Target: a volume per atom of 14.920 Å³ for CuAgSe (Cmcm), within 0.200 Å³. Variable: pressure. Method: PET-OMat-S+D3(BJ) in UPET. Only the following settings are available: 0, 10, 15 and 20 GPa.

The first run is at 15 GPa. It gives 14.461 Å³. Because pressure lowers the volume per atom and the current value is too low, the next setting to try is 10 GPa. This yields 14.902 Å³. The target was 14.920 Å³. This result is within the tolerance, so the search ends.